# Pressure required for a target volume per atom in LiNbO3 (R3c)

The aim is to find the pressure at which the volume per atom of LiNbO3 (R3c) reaches 9.8 Å³, within 0.1 Å³. This is determined from LAK calculations in VASP. The available settings are limited to 0, 4, 8 and 16 GPa.

The first run, at 8 GPa, gives 10.3 Å³.

The next run uses 16 GPa and gives 9.9 Å³. It was chosen because the value so far is too high and pressure lowers the volume per atom. The result lies close enough to the target of 9.8 Å³, so no further run is needed.